**Searching among crystals of four elements for a given bulk modulus**

One at a time, candidates from 10 crystals of four elements are calculated with MACE-MPA-0+D3(BJ) in MACE 0.3.16, until one shows a bulk modulus of 39.6 GPa within 4.0 GPa. The following values of formation energy come from earlier calculations on the candidates.

```
candidate,structure,formation energy (eV/atom)
Mg2Zn3HgO6,C2,-1.78
CsRbPb2Br6,P4/mmm,-1.52
ScAl2InS6,Cm,-1.21
Mg2ZnTe2S,P3m1,-0.72
CdHgTeSe,P3m1,-0.28
Zr2HfSiO8,I-4,-3.47
Rb2ZnNiCl6,P-3m1,-1.54
Cs2MgS2O6,R-3m,-2.01
BiSbTe2S,C2/m,-0.28
Mg3Zn2CdO6,P3m1,-2.11
```

For crystals of four elements, earlier results suggest that the bulk modulus is mostly lower where the formation energy is higher. The choice of candidates follows this trend. The calculation for Zr2HfSiO8, the first candidate, gives 214.2 GPa. That is too high, so a crystal with a higher formation energy comes next: Mg2ZnTe2S, whose formation energy is -0.72 eV/atom. It gives 41.6 GPa. That matches the target of 39.6 GPa, and the search stops with this crystal.